Looking through crystals that contain titanium for a set minimum direct gap

Here are 13 crystals that contain titanium. We want one whose minimum direct gap comes to 2.232 eV, within 0.100 eV. Candidates are calculated one after another with rSCAN in GPAW.

The mean nearest-neighbour distance of every candidate is known from previous calculations. Here they are.

| candidate | structure | mean nearest-neighbour distance (Å) |
|---|---|---|
| TiO2 | P4_2/mnm | 1.95 |
| TiGeO4 | F-43m | 1.75 |
| TiGe | zinc blende | 2.52 |
| TiO2 | P3_221 | 1.81 |
| TiSeO | half-Heusler | 2.46 |
| TiO2 | rutile | 1.95 |
| TiNiSi | half-Heusler | 2.40 |
| TiSnF6 | Fm-3m | 1.94 |
| TiPtSn | half-Heusler | 2.68 |
| TiNiGe | half-Heusler | 2.43 |
| TiSnCl6 | Fm-3m | 2.40 |
| TiPdGe | half-Heusler | 2.56 |
| TiFe2Sn | Heusler | 2.59 |

For crystals that contain titanium, the mean nearest-neighbour distance and the minimum direct gap tend to move in opposite directions. Earlier results show that a larger mean nearest-neighbour distance mostly means a smaller minimum direct gap. The search follows that hint. The first calculation is for TiGeO4. It yields 4.931 eV. That is too high, so the next candidate should have a larger mean nearest-neighbour distance. The choice is TiNiGe, whose mean nearest-neighbour distance is 2.43 Å. It gives 1.628 eV. The result falls short. We turn to a crystal with a smaller mean nearest-neighbour distance: TiNiSi, at 2.40 Å. Its result is 1.553 eV. With TiNiSi, the value went the wrong way. The mean nearest-neighbour distance clearly does not tell the whole story. We continue. Since the value is too low, TiO2 (P4_2/mnm) is tried next for its smaller mean nearest-neighbour distance of 1.95 Å. It gives 2.204 eV. That makes this crystal the answer. It took four runs to find it.